This section searches 12 crystals that contain titanium for one whose density of states near the Fermi level is 0.56 states/eV per atom, within 0.01 states/eV per atom. Each candidate is calculated in turn with HSE03 in the unnamed plane-wave code. Earlier calculations provide the mean nearest-neighbour distance for every candidate, as listed in the table.

| candidate | structure | mean nearest-neighbour distance (Å) |
|---|---|---|
| Ti4W5 | P-3m1 | 2.60 |
| Ti2Pd3MoGe3 | Amm2 | 2.53 |
| TiAl3Ni2 | P-3m1 | 2.50 |
| Ti2Pd3WGe3 | Amm2 | 2.53 |
| TiMo3 | Immm | 2.68 |
| HfTi3CN3 | Pm-3m | 2.16 |
| Ti2TaPd3Ge3 | Amm2 | 2.55 |
| Ti2AlC | P6_3/mmc | 2.29 |
| ZrTi3C4 | Cmmm | 2.18 |
| Ti2GeC | P6_3/mmc | 2.26 |
| TiAl | P4/mmm | 2.80 |
| HfTi2N | Cmmm | 2.10 |

In earlier results for crystals that contain titanium, a higher density of states near the Fermi level is mostly found together with a larger mean nearest-neighbour distance. This helps in picking the next candidate.

1. The first candidate is HfTi2N, and its density of states near the Fermi level comes out as 0.32 states/eV per atom.
2. The result is too low. Turning to a larger mean nearest-neighbour distance, the next candidate is Ti2GeC (2.26 Å), which gives 0.31 states/eV per atom.
3. Contrary to the rule of thumb, Ti2GeC lies further from the target, which shows that the mean nearest-neighbour distance alone does not decide the result. The search goes on. With the value too low, a candidate with a larger mean nearest-neighbour distance follows. TiAl3Ni2, whose mean nearest-neighbour distance is 2.50 Å, gives 0.42 states/eV per atom.
4. This is too low, so a crystal with a larger mean nearest-neighbour distance is next: Ti4W5, whose mean nearest-neighbour distance is 2.60 Å. It gives 0.99 states/eV per atom.
5. This is above the target, and Ti2Pd3MoGe3 is chosen next for its smaller mean nearest-neighbour distance of 2.53 Å. It yields 0.56 states/eV per atom.

This is the crystal sought, since its result meets the target of 0.56 states/eV per atom.